Finding the biaxial strain in the (001) plane that gives CaBHO3 (P2_1/c) the wanted minimum direct gap

The goal is a minimum direct gap of 5.012 eV for CaBHO3 (P2_1/c), with a tolerance of 0.007 eV, and the setting we vary is the biaxial strain in the (001) plane. Each run is a PBE calculation in GPAW. The set of possible runs is limited to -2, -1, 0, +1 and +2 %.

We start at 0 % and get 4.984 eV. The result is too low. To find out which direction helps, we make a second run at -1 %, which comes out at 5.017 eV. So the answer is -1 %, where the result is 5.017 eV. It took two runs to get there.